The question is at which biaxial strain in the (0001) plane the volume per atom of Hg2TeS (P3m1) reaches 29.854 Å³, within 0.030 Å³. Calculations with WC in GPAW answer it. Runs are available only at -0.5, 0, +0.5 and +1 %.

The first run, at 0 %, gives 30.014 Å³. The last result was too high. The next setting was chosen on the side indicated by a known effect. That effect is that stretching a crystal usually gives it more volume. With -0.5 %, the value is 29.842 Å³. This is within the tolerance of the target, so the search stops.